Searching crystals of space group Fm-3m for a chosen refractive index

Which of 8 crystals of space group Fm-3m has a refractive index of 1.356, to within 0.030? We calculate the refractive index for one candidate at a time, using LDA in the unnamed code.

The table below lists the band gap of each candidate, taken from earlier calculations.

```
candidate,band gap (eV)
CaTiF6,4.98
CaZrF6,7.10
Rb2TeBr6,1.58
Rb2TeCl6,2.19
CaSiF6,7.44
CaHfF6,7.37
Ba2HfTiO6,2.51
CaSnF6,5.75
```

Among crystals of space group Fm-3m, a larger band gap has mostly gone with a lower refractive index in earlier results, and this helps us decide what to try next.

1. Our first calculation is for CaHfF6, and it gives 1.413.
2. Since the value is too high, we look for a larger band gap. CaSiF6 has 7.44 eV, and its result is 1.373.

The result is near enough to 1.356, and this crystal is the one we wanted.